Among 9 crystals of space group P4/mbm, one with a density of states near the Fermi level of 0.750 states/eV per atom within 0.020 states/eV per atom is the goal. We compute the density of states near the Fermi level candidate by candidate with PBE in Quantum ESPRESSO 7.5.

For each candidate, earlier calculations already provide the mean nearest-neighbour distance. The following table summarises these values.

| candidate | mean nearest-neighbour distance (Å) |
|---|---|
| V3B2 | 2.088 |
| Hf2AlNi2 | 2.598 |
| Mo3B2 | 2.199 |
| Hf2Ni2Sn | 2.644 |
| La3Si2 | 2.910 |
| Sr2Pb3 | 3.277 |
| La2InNi2 | 2.824 |
| Nb3B2 | 2.230 |
| Sc2InNi2 | 2.655 |

The search draws on a trend among crystals of space group P4/mbm: in earlier results, those with a larger mean nearest-neighbour distance mostly show a higher density of states near the Fermi level.

First in line is Sc2InNi2, with a calculated density of states near the Fermi level of 0.627 states/eV per atom. To raise the result, the next candidate is La2InNi2, whose mean nearest-neighbour distance of 2.824 Å is larger. It gives 0.697 states/eV per atom. The last two results, joined by a straight line, reach the target at a mean nearest-neighbour distance of about 2.952 Å. Next comes La3Si2, the closest left at 2.910 Å, which gives 1.113 states/eV per atom. After three runs, the search ends without a match. The results so far and the guiding rule place the wanted crystal at a mean nearest-neighbour distance between 2.824 Å and 2.910 Å, yet none of the untried candidates falls in that range. The closest result belongs to La2InNi2, at 0.697 states/eV per atom.